At which biaxial strain in the (001) plane does the effective electron mass of ZrTi5N4O6 (Cm) come to 1.294 mₑ, within 0.006 mₑ? We answer this with PBE calculations in GPAW 26.7.0. The available settings are limited to -0.5, 0, +0.5 and +1 %.

We start at 0 % and obtain 1.248 mₑ. Too low. One point gives no direction, so the second run is at +0.5 %, giving 1.290 mₑ. This is close enough to the target, and the search ends after two runs.